Calculations with PBEsol in VASP were made, one candidate at a time, to find which of 13 crystals that contain bismuth had a formation energy of -1.011 eV/atom within 0.090 eV/atom. The mean atomic mass of each candidate was already known and is listed below.

```
candidate,mean atomic mass (u)
RuPb2BiO6 (Fm-3m),82.0
AuPd2Bi (Heusler),154.7
BiSb (P2/m),165.4
Zn4Bi2S (P4/mmm),101.6
Sc4BiSb3 (Pm-3m),94.3
TlBiTeSe (C2/m),155.0
RuBiO3 (R3m),71.6
YBiSbBrO4 (I4/mmm),70.4
SnPbBiSbCl2O4 (Cm),79.2
YSc3Ni4Bi4 (P-43m),107.9
KHf2BiO6 (Pmm2),70.1
ScBi3O6 (P3m1),76.8
Ag2Bi2TeSCl4 (Amm2),93.5
```

The candidates were ordered using earlier results for crystals that contain bismuth: in those, a higher mean atomic mass mostly meant a higher formation energy. BiSb came first and gave a formation energy of 0.010 eV/atom. The value was above the target. A lower mean atomic mass was needed, and YSc3Ni4Bi4, at 107.9 u, gave -0.690 eV/atom. Drawing a straight line through the last two results gave a mean atomic mass of about 81.5 u. RuPb2BiO6, at 82.0 u, was closest among those left and gave -1.015 eV/atom. The crystal sought had been found, after three runs.